### Control of the entropy at 298 K of ScS (rock salt) by the pressure

The task is to find the pressure at which ScS (rock salt) has an entropy at 298 K of 25.5 J/(K·mol of atoms), within 0.1 J/(K·mol of atoms), using PBEsol in Quantum ESPRESSO. Calculations are available only at the following settings: 0, 2.5, 5 and 7.5 GPa.

The search begins at 0 GPa, with a result of 26.4 J/(K·mol of atoms). Because the first setting lay at the limit of the range and the value came out too high, only one side is left to search. The run at 5 GPa gives 24.8 J/(K·mol of atoms). A linear estimate from the last two runs points to about 2.8 GPa. The closest setting available is 2.5 GPa, which gives 25.6 J/(K·mol of atoms). The target of 25.5 J/(K·mol of atoms) is thus met within the tolerance, and the search stops here.